We searched for the biaxial strain in the (001) plane at which FeCoCuAu (Pmm2) had a strain normal to the plane of -1.50 %, allowing a deviation of 0.30 %. All runs used EAM in LAMMPS 22 Jul 2025. We restricted ourselves to -1.6, -0.8, +0.8 and +1.6 %, because no calculations could be carried out at any other setting.

We began with a run at +1.6 %, which gave -2.56 %. We were too low at this stage. Since a crystal that is stretched in a plane usually gets thinner across it, we moved to +0.8 %, on the side that should correct this. That run gave -1.33 %. The value lay within the tolerance, and the search was complete after two runs.